The task: among 12 crystals of three elements, find one with a minimum direct gap of 0.8 eV, within 0.2 eV. Each candidate takes an SCAN calculation in VASP 6.6.1, run one after another. Before these calculations, the structures had been relaxed with a different method, r2SCAN. The mean atomic mass of every candidate is already known:

| candidate | structure | mean atomic mass (u) |
|---|---|---|
| K2PtCl6 | Fm-3m | 54.0 |
| Hf3SnO8 | P-4m2 | 65.2 |
| Ag2PtCl6 | Fm-3m | 69.3 |
| CdSnO3 | R-3 | 55.8 |
| TaCuS3 | Pnma | 68.1 |
| Li2SO4 | P2_1/c | 15.7 |
| GaAl3N4 | Cm | 25.8 |
| Cu3AgBr4 | P-43m | 77.3 |
| Zr2TiO6 | I4/mmm | 36.3 |
| YSbO4 | I4_1/amd | 45.8 |
| In2AsP | R3m | 83.9 |
| YAsO4 | I4_1/amd | 38.0 |

Among crystals of three elements, a higher mean atomic mass mostly goes with a smaller minimum direct gap, according to earlier results. This helps us choose. First comes YSbO4: 3.0 eV. Since the value is too high, the next candidate has a higher mean atomic mass: Ag2PtCl6 with 69.3 u, giving 1.7 eV. To come down, we choose Cu3AgBr4, whose mean atomic mass is higher, at 77.3 u. Its result is 0.7 eV. This is the crystal we were looking for.